Which of 12 crystals that contain tellurium has an effective hole mass of 0.25 mₑ, within 0.01 mₑ? We calculate the effective hole mass for one candidate at a time with PBE+D3 in CP2K.

The table below summarizes what earlier calculations give for the minimum direct gap of each candidate.

| candidate | minimum direct gap (eV) |
|---|---|
| LaCuTeS (P2_1/c) | 0.4 |
| CdPbTe2 (P3m1) | 1.3 |
| Zn4Te2SeS (Amm2) | 0.9 |
| Zn3HgTe4 (P3m1) | 0.5 |
| LiIn2AgTe4 (I-4) | 0.8 |
| AlInCu2Te4 (I-4) | 0.4 |
| GaTe (P-6m2) | 0.4 |
| Ga2TeSe (P3m1) | 0.4 |
| MgZn3Te4 (Cm) | 1.2 |
| ZnCd4Te5 (Imm2) | 0.7 |
| Ca5Te4O (I4/mmm) | 1.2 |
| Zn2CdTe3 (P3m1) | 0.8 |

For crystals that contain tellurium, a larger minimum direct gap has mostly gone along with a larger effective hole mass in earlier results. That trend guides which candidate to try.

First up is GaTe, which gives 0.13 mₑ. With the result below the target, we try Zn4Te2SeS, whose minimum direct gap of 0.9 eV is larger. Its result is 0.21 mₑ. The value falls short, so we move to MgZn3Te4, with a larger minimum direct gap of 1.2 eV, and obtain 0.26 mₑ. It therefore matches the target of 0.25 mₑ, and the search is complete.